**Tuning the mean nearest-neighbour distance of Nb (bcc) by pressure**

At which pressure does the mean nearest-neighbour distance of Nb (bcc) reach 2.801 Å, within 0.004 Å? I answer this question with calculations using PBE in CP2K. Calculations are available only at the following settings: 0, 4, 8 and 16 GPa.

The run at 0 GPa, with which I began, gives 2.877 Å. The value so far is too high. Since pressure usually brings the atoms closer together, I move to 4 GPa, which gives 2.856 Å. On a linear estimate from the last two runs, the target lies at about 14.5 GPa. The next run was therefore at 16 GPa, which is as close as the settings allow, and it gives 2.801 Å. The result falls within the tolerance, and three runs were enough to reach it.